**Search among crystals of three elements for a wanted minimum direct gap**

The aim is to identify, among 9 crystals of three elements, one with a minimum direct gap of 1.4 eV (within 0.1 eV), calculating candidates one after another with PBE in the unnamed plane-wave code. Before these calculations, the structures had been relaxed with PBEsol.

Below, the candidates are listed together with their mean atomic mass, which is known beforehand.

| candidate | mean atomic mass (u) |
|---|---|
| Cd4Se3S (Cm) | 89.83 |
| MgGeO3 (R-3) | 28.99 |
| Na6S5O (P31m) | 26.19 |
| TaVO5 (Pm) | 44.56 |
| ScGaN2 (R-3m) | 35.67 |
| Na2SO4 (Fddd) | 20.29 |
| Si3GeO8 (C2/m) | 23.74 |
| Ag2CO3 (C2/m) | 45.96 |
| ScAlN2 (R-3m) | 24.99 |

In earlier results for crystals of three elements, a higher mean atomic mass usually came with a smaller minimum direct gap. Candidates were selected with this in mind.

1. First in line is ScGaN2, yielding 2.9 eV.
2. The value lies above the target. The search therefore moves to Ag2CO3, whose mean atomic mass of 45.96 u is higher, and obtains 0.4 eV.
3. Joining the last two results by a straight line gives an estimated mean atomic mass of about 41.84 u, and TaVO5, with 44.56 u, is the closest candidate left. Its result is 1.4 eV.

Because this result lies within the tolerance, this crystal is the one sought, identified after three runs.